Using PBE in the unnamed plane-wave code, we search for the strain along [1-100] under uniaxial stress that gives Si3Ge5Sn2 (R3m) a mean nearest-neighbour distance of 2.464 Å, within a tolerance of 0.001 Å. Only the settings -4.5, -3, -1.5 and 0 % can actually be computed here.

At 0 %, the first result is 2.475 Å. So far the result is too high. We know that stretching a crystal usually moves its atoms apart. That points us to -1.5 %, and this run gives 2.472 Å.

From a linear estimate, the target should lie near -5.5 %. The closest setting available is -4.5 %, giving 2.465 Å. This lands close enough to 2.464 Å, and we stop.